## Matching a target electronic permittivity within crystals of four elements

The task is to find, among 11 crystals of four elements, one with an electronic permittivity of 5.225, to within 0.200. Each candidate needs its own r2SCAN calculation in the unnamed plane-wave code.

The following table shows, for each candidate, the minimum direct gap that earlier calculations report.

| candidate | structure | minimum direct gap (eV) |
|---|---|---|
| Zn4SiGe3N8 | P1 | 2.437 |
| AlGa2AsP2 | C222_1 | 1.782 |
| BeAl2SiAs4 | I-42m | 1.509 |
| Ga2TeSeS | Cc | 2.355 |
| SiGeSn2O8 | I-4m2 | 2.517 |
| BaCaSO | Cmcm | 2.635 |
| Na2BeSnS4 | I-4 | 2.898 |
| ZrHfSi2O8 | Cm | 4.981 |
| YSc3GaN5 | R3m | 1.613 |
| AlAgSiS4 | I-4 | 3.519 |
| MgZrTiO5 | Cmc2_1 | 3.815 |

We pick candidates with a simple rule that holds for crystals of four elements: a larger minimum direct gap usually comes with a lower electronic permittivity.

The search begins with BaCaSO. The calculation yields an electronic permittivity of 4.215.

Since the value falls short of the target, Ga2TeSeS comes next, with a smaller minimum direct gap of 2.355 eV. It gives 6.073.

A linear estimate from the last two results points to a minimum direct gap near 2.483 eV. The closest remaining candidate is SiGeSn2O8 (2.517 eV), which yields 3.823.

To raise the value, you take Zn4SiGe3N8, with a smaller minimum direct gap (2.437 eV), and obtain 5.142.

That matches the target of 5.225, and the search ends after four runs.